This search looks for the pressure giving CdSnO2 (P2_1/m) a lattice parameter a of 5.016 Å, with a tolerance of 0.008 Å. Each run is an r2SCAN calculation in VASP. Worth bearing in mind that runs are limited to 0, 2, 4 and 8 GPa.

At 2 GPa the calculation returns 5.055 Å. 8 GPa was chosen next because pressure usually shortens the lattice parameters and the last value was too high. It comes out at 4.959 Å.

By a linear estimate the target sits at about 4.4 GPa, so the next run is at the nearest available setting, 4 GPa. Result: 5.013 Å. This meets the target of 5.016 Å to within the tolerance, and the search ends.